Finding the strain along [1-100] under uniaxial stress that gives MgS (P6_3mc) the wanted volume per atom

I want to find the strain along [1-100] under uniaxial stress at which the volume per atom of MgS (P6_3mc) reaches 23.111 Å³, within 0.006 Å³, using MACE-MPA-0 calculations in MACE. For this, I am restricted to runs at -1.5, -1, -0.5 and 0 %.

The first run, at -1 %, gives 23.146 Å³. So far the result is too high. I know that stretching a crystal usually gives it more volume, so the next setting to try was -1.5 %. It gave 23.108 Å³. Close enough to 23.111 Å³. Search done. For exactly 23.111 Å³, interpolation between runs gives a setting of about -1.461 %.